Calculations with PET-OMat-S, performed in UPET, are used to determine the biaxial strain in the (001) plane at which the in-plane stress of TiO2 (I4_1/amd) equals 3.7 GPa to within 0.4 GPa. Within this study, a crystal can be evaluated at -1.6, -0.8, +0.8 and +1.6 % only.

The first run, at -0.8 %, gives -2.2 GPa. The result up to this point is too low. Given that more stretching needs more tensile stress, the setting +1.6 % is examined next. It gives 4.4 GPa. The results at -0.8 % and +1.6 % enclose the target. The intermediate setting +0.8 % is therefore tried, with the result 2.3 GPa. The settings +0.8 % and +1.6 % are neighbours, and the target of 3.7 GPa lies between their results, but neither result is within the tolerance. The closer of the two is +1.6 %, with 4.4 GPa. A linear interpolation between them reaches the target at about +1.33 %.

The table that follows lists each of the runs described above, ordered as they were performed.

```
strain (%),in-plane stress (GPa)
-0.8,-2.2
1.6,4.4
0.8,2.3
```